The question addressed here is which strain along [0001] under uniaxial stress yields a density of 5.704 g/cm³ for BaTiO3 (R3m), within 0.009 g/cm³. It is answered by MACE-MPA-0 calculations in MACE 0.3.16. Runs are possible at -2, -1, 0, +1 and +2 % only, and no other settings were considered.

The first calculation, at 0 %, gives 5.744 g/cm³.

It is known that stretching a crystal usually lowers its density. With the value so far too high, +1 % was therefore calculated next, giving 5.698 g/cm³. The result therefore agrees with the target of 5.704 g/cm³ within the tolerance, so no further runs were made. In total, two runs were required.